Search for the share of Sc replaced by Al that brings the band gap of Y2Sc3InN6 (C2/m) to 1.19 eV, within 0.10 eV, using PBEsol calculations in VASP. We are restricted to 0, 33.3, 66.7 and 100 %. Any other setting cannot be run.

First run at 33.3 %: 0.68 eV. That is below the target. With only one point the direction is unclear, so a second run at 100 %, giving 1.39 eV. A straight line through the last two runs reaches the target at about 81 %. Nearest available setting is 66.7 %, which gives 0.86 eV. No setting meets the tolerance. 66.7 % and 100 % are neighbours and the target of 1.19 eV lies between their results, but neither is close enough. Closest is 100 %, at 1.39 eV. A straight line between the two reaches the target at about 87 %.